## Screening crystals of space group I-42d for a target volume per atom

Calculations with VASP at the r2SCAN-L level were carried out candidate by candidate to find which of 12 crystals of space group I-42d has a volume per atom of 27.4 Å³ within 0.7 Å³. The mean atomic mass of each candidate, which was already known, is listed in the following table.

| candidate | mean atomic mass (u) |
|---|---|
| CuPN2 | 30.63 |
| MgGeP2 | 39.72 |
| CdGeP2 | 61.75 |
| ZnBeS2 | 34.63 |
| ZnBeO2 | 26.60 |
| MgHgS2 | 72.25 |
| MgGeAs2 | 61.69 |
| Ga2SiS | 49.90 |
| GeSnP2 | 63.32 |
| ZnGeAs2 | 71.96 |
| AlCuTe2 | 86.43 |
| MgHgTe2 | 120.02 |

In earlier results for crystals of space group I-42d, crystals with a higher mean atomic mass mostly had a larger volume per atom as well, which guides the selection here.

The search starts with ZnBeS2, which yields a volume per atom of 16.8 Å³. Being too low, this led us to a candidate with a higher mean atomic mass, namely MgHgS2 (72.25 u), for which the calculation gives 24.3 Å³. On a linear estimate, the target should be met at a mean atomic mass near 87.80 u. AlCuTe2, with a mean atomic mass of 86.43 u, is the nearest of the remaining crystals and gives 27.5 Å³. Since this lies within the tolerance, this crystal is the one that was looked for, and three runs were needed in all.